The task is to identify which of 12 crystals of space group P3m1 has an effective electron mass of 0.27 mₑ, within 0.01 mₑ. The effective electron mass is calculated with rSCAN in VASP 6.6.1, one candidate at a time.

The minimum direct gap of each candidate is known from earlier calculations and is listed below.

```
candidate	minimum direct gap (eV)
CdPbTe2	1.59
Y3Al2BN6	2.30
Ga3As2P	1.25
CdPbSe2	1.87
AlIn2N3	0.74
HgSiPN	0.34
ZnSiN2	1.21
CdPbS2	2.13
ScAl2InN4	2.15
MgZn3Se2S2	2.11
Sc3Al2BN6	3.04
CaZnSe2	1.84
```

Among crystals of space group P3m1, a larger minimum direct gap has in earlier results mostly gone with a larger effective electron mass, and the selection is guided accordingly.

MgZn3Se2S2 is calculated first. Its effective electron mass is 0.18 mₑ. Since the result is too low, the search moves to a larger minimum direct gap. The candidate Y3Al2BN6, whose minimum direct gap is 2.30 eV, gives 0.27 mₑ. The calculation for Y3Al2BN6 gives 0.27 mₑ, which meets the target. The search thus ends after two runs.